Which of 11 films that contain nitrogen has an electron affinity of 4.36 eV within 0.10 eV? Candidates are calculated one after the other with PBE+D4 in CP2K 2026.2. The input structures were relaxed with PBEsol prior to this work. Values of band gap for each candidate, from earlier calculations, are listed below.

\begin{tabular}{lrrr}
\hline
candidate & crystal structure & film & band gap (eV) \\
\hline
GaIn2As2N(100) & Imm2 & 5.8 Å & 0.7 \\
AlN(001) & rock salt & 16.2 Å & 3.6 \\
InAlN2(11-20) & P3m1 & 8.3 Å & 1.1 \\
GaN(10-10) & wurtzite & 5.5 Å & 1.9 \\
GaAlN2(11-20) & R3m & 9.4 Å & 2.1 \\
Ga2PN(11-20) & R3m & 7.0 Å & 1.0 \\
CsCNO(010) & Pnma & 9.6 Å & 4.4 \\
In2AsN(11-20) & P3m1 & 5.8 Å & 0.4 \\
GaAl3N4(11-20) & P3m1 & 4.7 Å & 1.9 \\
AlGaPN(11-20) & P3m1 & 7.0 Å & 1.1 \\
Al2In3As4N(010) & R3m & 8.1 Å & 0.8 \\
\hline
\end{tabular}

Earlier results for films that contain nitrogen show that those with a larger band gap mostly have a smaller electron affinity. This guides the choice of candidates.

Ga2PN(11-20) is calculated first and gives 4.25 eV. The result falls short of the target. The next candidate has a smaller band gap: Al2In3As4N(010) (0.8 eV), which gives 4.36 eV. This meets the target of 4.36 eV, so the search ends with this crystal after two runs.